For TaW2 (Fmmm), the biaxial strain in the (001) plane is varied until the density equals 17.869 g/cm³ within 0.020 g/cm³. Each run uses PBE in VASP 6.6.1. The settings at which a run can be performed are -0.75, 0, +0.75 and +1.5 %, and no intermediate values are available.

At 0 %, the first calculation yields 18.156 g/cm³. The current value is too high. Since stretching a crystal usually lowers its density, the next run moves to +1.5 %, which gives 17.878 g/cm³. This is within the tolerance of the target, and the search stops after two runs.